Reaching a chosen uniaxial stress in TaNbV2O10 (Pm) by adjusting the strain along [010] under uniaxial stress

Using VASP 6.6.1 at the PBE level, we search for the strain along [010] under uniaxial stress that brings the uniaxial stress of TaNbV2O10 (Pm) to 2.99 GPa within 0.40 GPa. The accessible settings are limited to -2, -1, +1 and +2 %.

At +2 %, the initial calculation yields 3.81 GPa. Because more stretching needs more tensile stress, a result that is too high points to +1 % as the next setting. This run gives 1.93 GPa. Between the adjacent settings +1 % and +2 %, the results enclose the target of 2.99 GPa. Neither lies within the tolerance, however. The best available setting is +2 %, giving 3.81 GPa. A linear estimate puts the target at roughly +1.6 %.